### A crystal with the wanted transverse speed of sound among crystals that contain tellurium

Which of these 9 crystals that contain tellurium has a transverse speed of sound of 1.39 km/s, within 0.02 km/s? The transverse speed of sound is calculated with Stillinger-Weber in LAMMPS, one candidate at a time.

The mean atomic mass is already known for every candidate and is listed below.

```
candidate    structure  mean atomic mass (u)
ZnCd3TeSe2S         Cm                  90.0
Zn4HgTeSe4        Imm2                  90.6
Cd5TeSe3S           Pm                  95.9
Zn3Cd4HgTe8         C2                 116.7
Zn4TeSeS2        P-4m2                  66.5
Hg6Te5S          P-4m2                 156.1
Zn4Cd4Te5S3       P3m1                  90.3
Zn6Te4SeS         C222                  84.5
Cd6Te3Se2S          Pm                 103.9
```

For crystals that contain tellurium, earlier results point to a rule: a higher mean atomic mass usually means a lower transverse speed of sound. That guides the choice of candidates.

Starting with Cd6Te3Se2S, we get 2.09 km/s. Since that is too high, we pick Hg6Te5S, whose mean atomic mass is higher at 156.1 u. Its result is 1.38 km/s. So this is the crystal we were looking for.